We searched 12 crystals of space group P3m1 that contain antimony for a density of states near the Fermi level of 0.33 states/eV per atom within 0.01 states/eV per atom, running r2SCAN in the unnamed code on one candidate at a time.

The table gives the mean atomic mass of each candidate, known in advance.

| candidate | mean atomic mass (u) |
|---|---|
| Ga2InSb2P | 88 |
| InAgAu2Sb | 148 |
| AgPdSnSb | 114 |
| Ga3SbAsP | 73 |
| GaIn2Sb3 | 111 |
| GaAuPdSb | 124 |
| AlIn3Sb3N | 94 |
| Ga2SbAsN2 | 61 |
| InAuPdSb | 135 |
| InB2SbP2 | 53 |
| Ga3Sb2P | 81 |
| AlIn2Sb2N | 86 |

For crystals of space group P3m1 that contain antimony, a higher mean atomic mass had mostly come with a higher density of states near the Fermi level in earlier results, so the search followed that trend. First, AlIn2Sb2N was calculated and gave 0.16 states/eV per atom. Since the result was too low, we chose GaAuPdSb, with a higher mean atomic mass of 124 u. It gave 0.33 states/eV per atom. It met the target of 0.33 states/eV per atom, so no further crystals were examined.